### Search over biaxial strain in the (001) plane for a target density in CuAg2Sn (P2_1/m)

Using PBEsol in VASP, we searched for the biaxial strain in the (001) plane that brings the density of CuAg2Sn (P2_1/m) to 9.816 g/cm³, with a tolerance of 0.009 g/cm³. Only the settings 0, +1, +2 and +3 % were available for runs, and no values between them have been computed.

The search opened with a run at 0 %, which gave 9.848 g/cm³. The value obtained so far was too high, and since stretching a crystal usually lowers its density, the search moved to +2 %, which gave 9.755 g/cm³. The last two runs, joined by a straight line, point to about +0.7 %. At +1 %, the nearest setting we could use, the calculation gave 9.819 g/cm³. This lies within the tolerance, so the search ended here after three runs.